Goal: which of 13 crystals of two elements has a band gap of 5.46 eV, within 0.20 eV? Band gap calculated one candidate at a time, with LDA in ABINIT. Relaxation was done separately, with PBEsol.

Mean atomic mass is already known for every candidate. Listed below.

| candidate | mean atomic mass (u) |
|---|---|
| GeSn (NiAs type) | 95.7 |
| TiO2 (I4_1/amd) | 26.6 |
| SiO2 (P4_12_12) | 20.0 |
| AlAg (Pmmn) | 67.4 |
| SiO2 (I4_1/amd) | 20.0 |
| CdO (rock salt) | 64.2 |
| GeSe (rock salt) | 75.8 |
| ZnO (zinc blende) | 40.7 |
| Al4C3 (R-3m) | 20.6 |
| HfO2 (P2_1/c) | 70.2 |
| ScAu (CsCl type) | 121.0 |
| ZrO2 (Pca2_1) | 41.1 |
| ScRh (CsCl type) | 73.9 |

Earlier results on crystals of two elements: as the mean atomic mass rises, the band gap mostly falls. A higher mean atomic mass usually means a smaller band gap. This guides which candidate to try.

TiO2 first. Result: 2.07 eV. Too low a result points to a lower mean atomic mass, and SiO2 (P4_12_12), at 20.0 u, is calculated next, yielding 5.41 eV. That matches the target of 5.46 eV. This is the crystal we looked for.